**Finding the right biaxial strain in the (001) plane for a chosen in-plane stress in CsPH2O4 (P2_1/m)**

The aim is to find the biaxial strain in the (001) plane that gives CsPH2O4 (P2_1/m) an in-plane stress of −0.9 GPa, within 0.1 GPa. This is worked out with a series of calculations using PBE in VASP. The possible settings are -1.5, -0.75, +0.75 and +1.5 %. Runs at other values are not an option.

At +0.75 %, the first calculation comes out at 0.4 GPa. The value so far is too high. Since more stretching needs more tensile stress, the next setting to try is −1.5 %, which gives −0.9 GPa. That is close enough, and the search ends.